The aim is to find the biaxial strain in the (11-20) plane at which Ti2SiGe (P-6m2) has a strain normal to the plane of 1.40 %, to within 0.30 %. Runs are made with LDA in CP2K. Only the following settings can be run: -2, -1, +1 and +2 %.

Starting at +2 %, the value comes out as -2.96 %.

The value so far is too low. Since a crystal that is stretched in a plane usually gets thinner across it, the next setting should lie on the side that corrects this, so the next run uses -1 %. It gives 1.52 %. With this, the target 1.40 % is met within the tolerance. The search is complete.